# Finding the pressure that gives Al5AgS8 (F-43m) a chosen density

For Al5AgS8 (F-43m), the density is to reach 3.361 g/cm³, within 0.020 g/cm³. The pressure needed for this is found with PET-OMat-S+D3(BJ) calculations in UPET. Values can be obtained at 0, 3, 6, 9 and 12 GPa, but not in between.

The search starts at 12 GPa. This gives 3.613 g/cm³.

The next run uses 9 GPa and gives 3.536 g/cm³. This choice follows from the last result, which was too high, and from the fact that pressure raises the density.

A straight line through the last two runs reaches the target at about 2.2 GPa. The nearest setting available is 3 GPa. It gives 3.357 g/cm³.

That is within the tolerance, so no further run is needed.